## Selection among crystals that contain gallium by formation energy

Among 10 crystals that contain gallium, a crystal is sought whose formation energy is −1.30 eV/atom ± 0.06 eV/atom. Candidates are calculated one by one with SevenNet-0 in SevenNet. For each candidate, the mean nearest-neighbour distance is available from earlier calculations. The values are these:

```
candidate     structure  mean nearest-neighbour distance (Å)
YAlGa6N8           C2/m                               2.0569
Al3Ga2SbAs4         R3m                               2.4924
InGaZnO4           Imma                               2.0531
AlGaIn2Se6           R3                               2.5946
ScAl4GaN6          P3m1                               1.9271
AlGa2As3           C222                               2.4819
YAl4Ga2InO12         R3                               1.9464
GaAg2BC2          P-6m2                               2.1218
Al2GaBSb3N         Amm2                               2.0831
Al5GaN6            P3m1                               1.9088
```

Among crystals that contain gallium, a larger mean nearest-neighbour distance has in earlier results mostly gone with a higher formation energy. The choice of candidates follows this rule.

Calculation begins with YAlGa6N8, which gives −0.40 eV/atom.

The value is above the target, which calls for a smaller mean nearest-neighbour distance. Al5GaN6, at 1.9088 Å, gives −1.29 eV/atom.

With this result the crystal matches the target of −1.30 eV/atom within the tolerance, and the search stops.